## Adjusting share of Ag replaced by Pd to obtain a given Grüneisen parameter for Ag (fcc)

This section determines the share of Ag replaced by Pd at which Ag (fcc) attains a Grüneisen parameter of 2.25, within 0.01, using PBEsol calculations carried out in VASP. Calculations are available at 0, 25, 50, 75 and 100 % and at no other settings.

Starting at 0 % gives a value of 2.45.

The first run was placed at one end of the range of settings, and its result came out too high. Only settings on one side are left to try, so the search moves to 50 %, which gives 2.30.

A linear estimate from the last two results puts the target near 67 %. The closest setting that can be used is 75 %, where the result is 2.24.

With this result inside the tolerance, the search stops here, having taken three runs.